### Picking a crystal by its density of states near the Fermi level from crystals that contain tantalum

Which of these 15 crystals that contain tantalum has a density of states near the Fermi level of 0.19 states/eV per atom, within 0.03 states/eV per atom? We calculate the density of states near the Fermi level for one candidate at a time, using PBEsol in VASP. Here is the mean nearest-neighbour distance for each candidate, as found in earlier calculations:

```json
[
  {"candidate": "ZrTaAlC", "structure": "P-3m1", "mean nearest-neighbour distance (Å)": 2.382},
  {"candidate": "TaB", "structure": "Cmcm", "mean nearest-neighbour distance (Å)": 2.136},
  {"candidate": "TaVN2", "structure": "Pmm2", "mean nearest-neighbour distance (Å)": 2.124},
  {"candidate": "TaAl6W", "structure": "P-6m2", "mean nearest-neighbour distance (Å)": 2.769},
  {"candidate": "Ta2Nb2CN3", "structure": "I4/mmm", "mean nearest-neighbour distance (Å)": 2.184},
  {"candidate": "NaSr2TaS6", "structure": "Fm-3m", "mean nearest-neighbour distance (Å)": 2.612},
  {"candidate": "TaMo2C2N", "structure": "P-3m1", "mean nearest-neighbour distance (Å)": 2.157},
  {"candidate": "Ta3Nb3Sn2", "structure": "Pmm2", "mean nearest-neighbour distance (Å)": 2.667},
  {"candidate": "TaP", "structure": "rock salt", "mean nearest-neighbour distance (Å)": 2.508},
  {"candidate": "TaNbV2C4", "structure": "C2/m", "mean nearest-neighbour distance (Å)": 2.125},
  {"candidate": "Zr2TaC3", "structure": "I4/mmm", "mean nearest-neighbour distance (Å)": 2.253},
  {"candidate": "Ta4Ag", "structure": "I4/mmm", "mean nearest-neighbour distance (Å)": 2.827},
  {"candidate": "TaCuTe3", "structure": "Amm2", "mean nearest-neighbour distance (Å)": 2.645},
  {"candidate": "TaMo3", "structure": "Cmmm", "mean nearest-neighbour distance (Å)": 2.704},
  {"candidate": "HfTa2W2C5", "structure": "Imm2", "mean nearest-neighbour distance (Å)": 2.198}
]
```

For crystals that contain tantalum, a larger mean nearest-neighbour distance mostly goes with a higher density of states near the Fermi level, as earlier results show. That helps us decide which candidate to try.

The first candidate is TaAl6W, which gives 0.61 states/eV per atom. Since the result is too high, the next candidate should have a smaller mean nearest-neighbour distance. We take ZrTaAlC (2.382 Å) and get 0.33 states/eV per atom. A straight line through the last two results puts the target at a mean nearest-neighbour distance of about 2.188 Å. Of the crystals left, Ta2Nb2CN3 comes nearest, with 2.184 Å, and it gives 0.45 states/eV per atom. Ta2Nb2CN3 moved us away from the target, which the rule of thumb did not predict. This shows that the mean nearest-neighbour distance is only part of the story. We continue the search. To bring the value down, we go to a crystal with a smaller mean nearest-neighbour distance: TaVN2, at 2.124 Å. This gives 0.10 states/eV per atom. With a straight line through the last two results, the target should be at a mean nearest-neighbour distance of about 2.139 Å. Nearest to that among the rest is TaB, at 2.136 Å, which gives 0.21 states/eV per atom. So this is the crystal we were looking for, and the search stops here after five runs.